Searching crystals of space group P6_3/mmc for a wanted minimum direct gap

Our aim was to find a candidate among 12 crystals of space group P6_3/mmc with a minimum direct gap within 0.080 eV of 1.526 eV. The calculations were done one crystal at a time in the unnamed code with r2SCAN+D3(BJ).

Here is the mean atomic mass of each candidate, which is known before the search starts.

```json
[
  {"candidate": "WS2", "mean atomic mass (u)": 82.7},
  {"candidate": "InTe", "mean atomic mass (u)": 121.2},
  {"candidate": "GaSe", "mean atomic mass (u)": 74.3},
  {"candidate": "InSe", "mean atomic mass (u)": 96.9},
  {"candidate": "AlCuO2", "mean atomic mass (u)": 30.6},
  {"candidate": "AlAgO2", "mean atomic mass (u)": 41.7},
  {"candidate": "NaTaO2", "mean atomic mass (u)": 59.0},
  {"candidate": "WSe2", "mean atomic mass (u)": 113.9},
  {"candidate": "MgMoN2", "mean atomic mass (u)": 37.1},
  {"candidate": "LiTaO2", "mean atomic mass (u)": 55.0},
  {"candidate": "InCuO2", "mean atomic mass (u)": 52.6},
  {"candidate": "GaCuO2", "mean atomic mass (u)": 41.3}
]
```

Our choice was guided by earlier results for crystals of space group P6_3/mmc, where those with a higher mean atomic mass mostly have a smaller minimum direct gap.

1. We started with InSe, which gives 0.875 eV.
2. The result is too low. GaSe, with a mean atomic mass of 74.3 u, is a candidate with a lower mean atomic mass, and it gives 1.498 eV.

This matches 1.526 eV within the tolerance, so the search is over.